Finding which of the 13 crystals that contain tungsten has a minimum direct gap of 1.640 eV, within 0.070 eV, meant calculating the candidates one after the other, which I did with LDA in GPAW.

Earlier calculations give the mean nearest-neighbour distance for every candidate, and I have collected these in the following table.

\begin{tabular}{lrr}
\hline
candidate & structure & mean nearest-neighbour distance (Å) \\
\hline
WMoO4 & P-6m2 & 2.01 \\
WMoS4 & P-6m2 & 2.38 \\
WMoSe3S & Cm & 2.44 \\
WMoTeS3 & P3m1 & 2.44 \\
Zn4WO7 & F-43m & 1.89 \\
W2SeS3 & P3m1 & 2.41 \\
K2HfWF12 & Cmmm & 1.97 \\
WMoTe2S2 & Cm & 2.48 \\
WMoTe2Se2 & P3m1 & 2.57 \\
WMoTe4 & P-6m2 & 2.69 \\
Sr2ZnWO6 & I4/m & 2.04 \\
WMoSe4 & P-6m2 & 2.50 \\
W2Te2SeS & P3m1 & 2.54 \\
\hline
\end{tabular}

The choice was guided by earlier results for crystals that contain tungsten, where those with a larger mean nearest-neighbour distance mostly have a smaller minimum direct gap.

To begin with I took WMoTe2Se2, which gave 1.237 eV. Being too low, the result pointed to a crystal with a smaller mean nearest-neighbour distance. That was W2SeS3, at 2.41 Å, with a result of 1.508 eV. From a straight line through the last two results I estimated a mean nearest-neighbour distance of about 2.33 Å, and WMoS4, at 2.38 Å, was the closest one still untried. Its result was 1.611 eV. That matches 1.640 eV, so this crystal is the one the search was after.